## Which of the crystals that contain hafnium has the wanted mean nearest-neighbour distance

14 crystals that contain hafnium. Looking for a mean nearest-neighbour distance of 2.1526 Å (within 0.0300 Å). One calculation per candidate, PET-OMat-S in UPET.

Known mean atomic mass for each candidate:

```
candidate         structure  mean atomic mass (u)
HfTi2N                 Cmmm                 72.06
Sr2HfTiO6            P4/mmm                 49.76
HfTaF6                Fm-3m                 59.18
SrHfO3               I4/mcm                 62.82
Hf3WSi8                Amm2                 78.67
ZrHf2Ti4NbSi8          Pmm2                 59.83
HfRu              CsCl type                139.78
HfAlAu         half-Heusler                134.15
Zr2HfSn3N8             C2/m                 59.22
ZrHfN2             I4_1/amd                 74.43
HfVSi8C10                Cm                 28.71
HfCo3C                Pm-3m                 73.46
HfTaC2                P-4m2                 95.87
HfTiSi2                Pmmm                 70.63
```

Among crystals that contain hafnium, earlier results link a higher mean atomic mass to a larger mean nearest-neighbour distance in most cases. The choice follows this.

First candidate: HfVSi8C10. Mean nearest-neighbour distance: 1.9068 Å. Too low a result points to a higher mean atomic mass, and Sr2HfTiO6, at 49.76 u, is calculated next, yielding 2.1531 Å. That matches the target of 2.1526 Å. This is the crystal we looked for.